Out of 8 crystals that contain copper, which one comes to a minimum direct gap of 2.708 eV, within 0.060 eV? We check the candidates one after another with HSEsol in VASP 6.6.1. These calculations start from structures that had already been relaxed with another method, HSE06.

Here is the known mean atomic mass for each candidate:

```
candidate     structure  mean atomic mass (u)
Cu2SiS3          Cmc2_1                 41.89
GaInCu2S4         I-42m                 54.98
BaCu2O2        I4_1/amd                 59.28
CuCSN               R3m                 30.41
Al2CuAuSe4          I-4                 78.80
ZnCdCu4Sn2S8         C2                 57.87
Al2CuAgTe4        I-42m                 91.97
CdCuAgSiTe4         I-4                102.79
```

Among crystals that contain copper, a higher mean atomic mass has mostly gone together with a smaller minimum direct gap in earlier results. That helps decide which candidate to try.

The first candidate is Al2CuAgTe4, with a minimum direct gap of 1.399 eV.

That is too low, so the next pick has a lower mean atomic mass: GaInCu2S4, at 54.98 u. It gives 1.361 eV.

So GaInCu2S4 went the wrong way. The rule of thumb does not always hold, and the mean atomic mass is only part of the picture. Since the value falls short, we look for a lower mean atomic mass and choose CuCSN, with 30.41 u. Its result is 3.549 eV.

The linear estimate from the last two results is a mean atomic mass of about 39.85 u. That makes Cu2SiS3, with 41.89 u, the nearest remaining match, and it gives 2.717 eV.

That settles it: this crystal is the one we were after.